For K2SrH2Br2 (P4/mmm), a mean nearest-neighbour distance of 2.604 Å is targeted, with a tolerance of 0.010 Å. The pressure is varied, and each setting is calculated with PBE+D3(BJ) in VASP. Runs could be carried out at 0, 2, 4 and 8 GPa and at no other setting.

Starting at 0 GPa, the calculation returns 2.822 Å. It is known that pressure usually brings the atoms closer together. With the current value too high, this fixes the side on which the next setting lies. The run at 2 GPa gave 2.745 Å.

Following a straight line through the two latest results, the target should lie near 5.7 GPa. The run is made at 4 GPa and yields 2.690 Å. The last two runs suggest, by a linear estimate, a setting of about 7.1 GPa. The closest available one is 8 GPa. It gives 2.609 Å. The target was 2.604 Å, and this result lies within the tolerance. The search therefore ends.